# Choice of strain along [100] under uniaxial stress for a target volume per atom in Na3LiZn2S4 (Imm2)

For Na3LiZn2S4 (Imm2), the volume per atom is to be brought to 19.753 Å³, within 0.010 Å³, by choice of strain along [100] under uniaxial stress. Each run is a calculation with r2SCAN in VASP 6.6.1. Admissible settings: 0, +0.8, +1.6 and +2.4 %. No intermediate values can be computed.

A first calculation at +1.6 % returns 19.858 Å³. The value so far is too high. Since stretching a crystal usually gives it more volume, the next run uses 0 %. It gives 19.636 Å³. Fitting a straight line to the last two runs gives roughly +0.84 %. The closest setting is +0.8 %, where the value is 19.758 Å³. The result lies within the tolerance, and the search stops here, after three runs.

The runs described above are listed below in the order in which they were made.

```
strain (%)  volume per atom (Å³)
1.6                       19.858
0                         19.636
0.8                       19.758
```